The aim is to find the biaxial strain in the plane normal to [001] at which Rh (fcc) has a volume per atom of 13.96 Å³, to within 0.03 Å³. The runs use PBEsol in the unnamed plane-wave code. The choice is limited to -3, -2.5, -2, -1.5, -0.5, 0, +1, +2, +2.5 and +3 %. Settings in between can't be run.

The search begins at 0 %, with a result of 13.52 Å³.

We are too low at the moment. Since stretching a crystal usually gives it more volume, +1 % is the sensible next step. It comes out at 13.67 Å³.

Going by a straight line through the last two results, the target should be near +2.93 %. At +3 %, the nearest setting, we get 13.96 Å³.

This meets the target, and we stop.